Among 11 crystals of space group P6_3/mmc, we look for a density of 5.7 g/cm³, within 0.6 g/cm³. Calculations with RPBE in VASP handle one candidate at a time.

The mean atomic mass of each candidate is known in advance, as the table shows:

```
candidate,mean atomic mass (u)
Ir,192.22
Os,190.23
Au,196.97
V,50.94
Cr,52.00
Bi,208.98
Cs,132.91
Ga,69.72
Re,186.21
Nb,92.91
Ta,180.95
```

Past calculations on crystals of space group P6_3/mmc point to a trend. A higher mean atomic mass mostly comes with a higher density. This guides the choice of candidates. The search opens with Nb. Its density is 8.1 g/cm³. That is too high, so the next candidate should have a lower mean atomic mass. The choice is Ga, whose mean atomic mass is 69.72 u. It gives 5.9 g/cm³. It lies within the tolerance, so this is the crystal that was sought. The search took two runs.